Question: which of 12 films that contain gallium has an ionisation energy of 6.7 eV, within 0.1 eV? We calculate the ionisation energy one candidate at a time, using PBE in CP2K 2026.2. Before these calculations, all structures had been relaxed with PBEsol. The band gap of every candidate is already known from earlier calculations. Here they are.

```
candidate          crystal structure    film  band gap (eV)
AlGaInSb3(100)                  Imm2  11.1 Å          0.490
Ga2SbAs(11-20)                   R3m   8.3 Å          0.772
AlGa4As5(100)                    I-4  18.0 Å          0.950
AlGaO3(001)                     C2/m  16.7 Å          1.933
AlGaIn2O6(11-20)                 R-3  10.5 Å          1.446
GaBSO2(010)                     Ima2   9.0 Å          1.099
Sc2GaN3(10-10)                 P-3m1  10.8 Å          1.087
AlGa3As2P2(010)                   Cm   5.9 Å          0.307
GaN(10-10)                  wurtzite   8.3 Å          1.656
GaAlAs2(11-20)                   R3m  12.1 Å          0.946
AlGaCu2O4(11-20)               P-3m1   7.3 Å          0.837
GaIn4SbAs4(11-20)                R3m   8.6 Å          0.886
```

In earlier results for films that contain gallium, candidates whose band gap is larger mostly have an ionisation energy that is higher. We rely on this when choosing.

1. The first candidate is AlGa4As5(100). Its ionisation energy comes out as 4.9 eV.
2. Below target. The next choice is AlGaO3(001), with a larger band gap of 1.933 eV. Its result is 6.8 eV.

This crystal matches the target within the tolerance. The search is done.